We search 12 crystals that contain zirconium for a minimum direct gap of 5.36 eV, within 0.10 eV. The calculations use PW91 in VASP. One candidate is done at a time. A relaxation with PBEsol preceded these calculations. Candidates and their known mean atomic mass:

```
candidate,structure,mean atomic mass (u)
Sr2ZrHfO6,P4/mmm,54.1
ZrHfO4,P2_1/m,55.6
ZrHf3O8,Amm2,62.9
ZrTiO4,Pmma,33.8
MgZr2O5,Cmcm,35.8
Zr2AuIrSn2,R3m,134.8
Zr3HfO8,R-3m,48.3
Zr2CoAuSn2,R3m,112.6
ZrSiO4,F-43m,30.6
Zr4SO7,Pmm2,42.4
ZrSi2O6,C222,27.0
ZrTiO4,Cm,33.8
```

Earlier data on crystals that contain zirconium help here. Those with a higher mean atomic mass tend to have a smaller minimum direct gap. So the mean atomic mass points to the next candidate.

Zr2CoAuSn2 is calculated first. It gives 0.96 eV.

The value falls short. The choice moves to a lower mean atomic mass: ZrSi2O6, at 27.0 u. It gives 5.40 eV.

This crystal matches the target 5.36 eV. The search stops after two runs.